## Finding the biaxial strain in the (001) plane that gives Hf2Ti3C2N3 (I4/mmm) the wanted density

At which biaxial strain in the (001) plane does Hf2Ti3C2N3 (I4/mmm) have a density of 8.65 g/cm³? We accept a deviation of 0.02 g/cm³. The calculations use PBE in VASP 6.6.1. Pick the setting from this list: 0, +0.8, +1.6 and +2.4 %. Other values cannot be run.

We start at +0.8 %. The result is 8.54 g/cm³. So far the result is too low. We use a known fact here: stretching a crystal usually lowers its density. This points to 0 %, which gives 8.65 g/cm³. The result at 0 % is 8.65 g/cm³. This is close enough to 8.65 g/cm³, so we stop here.